Search over thickness of a film with (110) faces for a target minimum direct gap of CdSe (zinc blende)

The thickness of a film with (110) faces is sought at which the minimum direct gap of CdSe (zinc blende) comes to 1.09 eV, to within 0.04 eV. Runs use BLYP+D3(BJ) with SIESTA 5.4.2. The answer is limited to the computed settings, which are 4.3, 8.6, 12.9 and 17.2 Å.

The first run, at 12.9 Å, gives 1.24 eV. Above target, direction unknown: a run at 17.2 Å gives 1.11 eV. With 1.11 eV at 17.2 Å, the result is within tolerance, and the search ends after two runs.